**Search among crystals that contain indium for a target density**

This memo sets out a search among 9 crystals that contain indium for a density of 3.5 g/cm³ within 0.2 g/cm³, calculating one candidate at a time with r2SCAN in VASP. The candidates and their known mean atomic masses are listed below.

| candidate | structure | mean atomic mass (u) |
|---|---|---|
| InBP2 | P-3m1 | 47 |
| In2AsP | Imma | 84 |
| LuInPt | P-62m | 162 |
| Al2GaInSb2P2 | Cm | 68 |
| Al3InSbP3 | Pmm2 | 51 |
| InCu6Bi | Pmm2 | 88 |
| AlGa2In2AsP4 | Cm | 59 |
| Al3In | I4/mmm | 49 |
| In4Cu4Se7S | Imm2 | 81 |

For crystals that contain indium, previous results indicate that the density is mostly higher where the mean atomic mass is higher. The choice of the next candidate follows this trend. The first calculation, for Al2GaInSb2P2, yields 4.4 g/cm³. Being too high, this points towards a lower mean atomic mass. The candidate Al3InSbP3, with a mean atomic mass of 51 u, gives 3.6 g/cm³. That matches the target of 3.5 g/cm³, so this is the crystal being looked for.